## The effective hole mass of crystals of space group P4/mmm: looking for a target value

Which of 13 crystals of space group P4/mmm has an effective hole mass of 0.180 mₑ, within 0.030 mₑ? To find out, the effective hole mass was calculated for one candidate after another with r2SCAN in VASP.

The band gap of each candidate is already known from earlier calculations and is listed in the table below.

| candidate | band gap (eV) |
|---|---|
| CaMg2AsN | 0.4 |
| SrTiAl2O6 | 0.6 |
| CsSnIBrCl | 0.4 |
| TaAlPb2O6 | 1.9 |
| Cs2ZnPbBr6 | 1.4 |
| CaMgSe2 | 1.9 |
| Rb2LuTlCl6 | 0.7 |
| RbKH2 | 3.3 |
| YAlN2 | 1.0 |
| SrCaO2 | 3.8 |
| ScAl2InN4 | 0.8 |
| La2ScAlS6 | 1.4 |
| ZrTi2Ge3O9 | 1.1 |

The choice of candidates was guided by earlier results for crystals of space group P4/mmm, in which a larger band gap is mostly accompanied by a larger effective hole mass. The first candidate is YAlN2, and its effective hole mass comes out as 0.296 mₑ. The value is above the target, so the next candidate has a smaller band gap. This is Rb2LuTlCl6 (0.7 eV), which gives 0.260 mₑ. Since the result is too high, I moved to CaMg2AsN, whose band gap is smaller at 0.4 eV, and this gives 0.172 mₑ. The result is within the tolerance of the target, which means this is the crystal being looked for. The search took three runs.